This section shows how to search a set of 14 crystals that contain antimony for a mean nearest-neighbour distance of 2.377 Å, within 0.020 Å. The mean nearest-neighbour distance of each candidate is calculated in turn with r2SCAN in the unnamed code. To guide the search we use the mean atomic mass, which is known for each candidate and shown in the following table.

| candidate | structure | mean atomic mass (u) |
|---|---|---|
| In2SbAs | Pmn2_1 | 106.6 |
| Ga7SbAs8 | Pm | 75.6 |
| Al4Sb3N | Cm | 60.9 |
| Al2GaBSbAs5 | R3m | 63.1 |
| MoSb | CsCl type | 108.9 |
| La4Bi3Sb | Pm-3m | 163.0 |
| Zn3Sb2P4 | P-43m | 62.6 |
| AlGaSbP | Pm | 62.4 |
| Ga3In3Sb2As2P2 | Pmm2 | 84.1 |
| LiMgSb | P4/nmm | 51.0 |
| MnCuSb | half-Heusler | 80.1 |
| Ga6SbAs5 | P3m1 | 76.2 |
| GaAlSb2 | P3m1 | 85.1 |
| GaB5Sb2As4 | Cm | 55.6 |

To choose among the candidates, we can draw on earlier results for crystals that contain antimony. In these, crystals with a higher mean atomic mass mostly have a larger mean nearest-neighbour distance.

Our starting candidate is La4Bi3Sb, whose mean nearest-neighbour distance is found to be 3.318 Å. We are above the target, so we look for a lower mean atomic mass. The choice falls on Al2GaBSbAs5, with 63.1 u, which gives 2.373 Å. Since the value lies within the tolerance, this is the crystal we set out to find. In total the search required two runs.